This section looks at the transverse strain of Al4SbAsP2 (Pmm2). We look for the strain along [010] under uniaxial stress where it equals 0.542 %, within 0.050 %. All runs use PBEsol in Quantum ESPRESSO 7.5. The runs are limited to -2, -1, +1 and +2 %.

The first result, at +1 %, is −0.265 %. It is known that a crystal that is stretched in one direction usually shrinks across it. The current value is too low, so the next setting was −1 %. This run gave 0.261 %. The last two runs give a linear estimate of about −2.1 %. The nearest available setting is −2 %. It gives 0.516 %. So the target of 0.542 % is met within the tolerance. It took three runs.